At which biaxial strain in its plane does the electron affinity of CrBrO (single layer) reach 4.48 eV, within 0.01 eV? Calculations with r2SCAN in VASP answer this. Each crystal structure had been relaxed with PBEsol beforehand. Calculations are available only at the following settings: -3, -1.5, 0 and +1.5 %.

Starting at +1.5 %, the run gives 4.76 eV. Starting at an extreme setting gave a value above the target. The remaining candidates therefore all lie on one side, and -1.5 % is tried next. The result is 4.58 eV. A straight line through the last two runs reaches the target at about -3.2 %. The nearest available setting is -3 %, which gives 4.48 eV. With this value inside the tolerance, no further runs are needed.

Each run mentioned so far appears in the table below, listed in the order of calculation.

```
strain (%)	electron affinity (eV)
1.5	4.76
-1.5	4.58
-3	4.48
```